### Selecting one of the crystals of three elements by its Debye temperature

Which of 11 crystals of three elements has a Debye temperature of 182.25 K, within 20.00 K? Candidates are calculated one at a time with r2SCAN in the unnamed code. Earlier calculations provide the volume per atom for every candidate. The following table collects these values.

```
candidate,structure,volume per atom (Å³)
Hf3InN4,Pm-3m,12.0
PtRhIr2,P4mm,14.4
ThBiTe,P4/nmm,31.5
Sc3Ga2N5,Immm,10.6
Cu2BrCl,P-4m2,20.9
HfTi2C3,P-3m1,10.9
Cu3AsS4,I-42m,18.1
KMnF3,cubic perovskite,14.6
Zr3HfSi8,Cm,16.6
NbPbO3,cubic perovskite,13.4
TaVB4,Pmma,8.5
```

Among crystals of three elements, a larger volume per atom mostly goes with a lower Debye temperature. This is known from earlier results. We use it to choose the next candidate.

Candidate 1 is NbPbO3. Its Debye temperature is 311.68 K. The result is above the target. A larger volume per atom is chosen next: Zr3HfSi8, with 16.6 Å³, which gives 540.54 K. Against expectation, the result for Zr3HfSi8 is further from the target. The volume per atom gives only a rough guide. Since the value is too high, ThBiTe is taken next for its larger volume per atom of 31.5 Å³. The result is 182.93 K. This crystal is the one that was sought. Its value matches the target of 182.25 K within the tolerance.